## Finding the pressure that gives Si3C2 (Imm2) the wanted lattice parameter c

Problem: at which pressure does the lattice parameter c of Si3C2 (Imm2) reach 29.1180 Å, to within 0.0700 Å? We answer this with PBE calculations in SIESTA. Keep in mind that calculations are available only at 0, 5, 10, 15 and 20 GPa, so the answer has to be one of these settings.

The first run, at 0 GPa, gives 29.9414 Å. So far the result is too high. Recall that pressure usually shortens the lattice parameters. Following that, we try 5 GPa next and obtain 29.3918 Å.

Continuing in the same direction to 15 GPa, we find 28.8237 Å. From the last two runs, a linear estimate gives roughly 9.8 GPa. The closest available choice is 10 GPa, where we find 29.0767 Å. This is within the tolerance, so the search stops here.